The task is to find the biaxial strain in the (001) plane that brings the mean nearest-neighbour distance of Ti3AlC (Pm-3m) to 2.2279 Å within 0.0020 Å. To this end, calculations were performed with r2SCAN+rVV10 in the unnamed code. It should be noted that results can be obtained only at -2.25, -1.5, -0.75 and 0 %.

The initial run was made at 0 % and produced 2.2521 Å. The value obtained so far is too high. Since stretching a crystal usually moves its atoms apart, the next run was made at -1.5 %, which gives 2.2274 Å. The search is therefore complete, having required two runs in total. An interpolation between the runs indicates that a value of exactly 2.2279 Å corresponds to roughly -1.470 %.